For 9 crystals of three elements, the aim is to find one with an elastic constant C11 of 88 GPa (tolerance 10 GPa). The elastic constant C11 was obtained one candidate at a time, using MACE-MPA-0+D3(BJ) in MACE.

The following table lists the previously calculated mean nearest-neighbour distance of each candidate.

```
candidate     structure  mean nearest-neighbour distance (Å)
ZrNiGe     half-Heusler                                 2.53
Al4AsP3           P-43m                                 2.37
In2SbP            P-4m2                                 2.65
ScAl5N6             R32                                 1.91
ScInO3             R-3c                                 2.07
Sc2ZnO4          spinel                                 2.06
Al5As3P2            R3m                                 2.40
AlInO3              R-3                                 1.94
Sc2TeSe2            R3m                                 2.73
```

The choice was guided by a trend seen in earlier results for crystals of three elements: a larger mean nearest-neighbour distance mostly comes with a lower elastic constant C11.

The search begins with AlInO3. Its elastic constant C11 comes out as 341 GPa. The value is too high. A candidate with a larger mean nearest-neighbour distance, Sc2TeSe2 at 2.73 Å, was calculated next and yields 87 GPa. With the target of 88 GPa matched within tolerance, the search ends at this crystal after two runs.